**Finding the thickness of a hydrogen-capped film with (11-20) faces that gives SiGe (P-3m1) a desired electron affinity**

This section seeks the thickness of a hydrogen-capped film with (11-20) faces at which SiGe (P-3m1) attains an electron affinity of 2.91 eV, to within 0.03 eV, using PBEsol as implemented in VASP. The geometries were not relaxed anew here, but taken from an earlier relaxation with PBE. Calculations are available only at 4, 5.9, 7.9 and 9.9 Å, so the answer can be given only in terms of these settings.

A first calculation at 9.9 Å gives a value of 3.51 eV. With the first run at one end of the range producing a value that was too high, only settings lying on one side were left to examine. Of these, 7.9 Å came next, and the result was 3.38 eV. The change went the right way without going far enough, so a run further along, at 5.9 Å, follows. It gives 3.19 eV. Continuing in the same direction, since the last step did not go far enough, the next run at 4 Å gives 2.90 eV. This falls within the tolerance around the target of 2.91 eV, so the search closes after four runs.